At which strain along [001] under uniaxial stress does the Fermi velocity of TaC (rock salt) equal 9.390 ×10⁵ m/s, within 0.010 ×10⁵ m/s? The question is answered by PBE calculations in VASP 6.6.1. The setting can take only the values 0, +1.2, +2.4 and +3.6 %, and no others are available for calculation.

A first calculation at +2.4 % gives a value of 9.309 ×10⁵ m/s. The result falls short of the target, but one run does not indicate the direction of change. A second run at +3.6 % gives 9.222 ×10⁵ m/s.

A linear estimate from the last two runs places the target near +1.3 %. The closest available setting is +1.2 %, which gives 9.393 ×10⁵ m/s. This satisfies the tolerance. In total the search comprised three runs.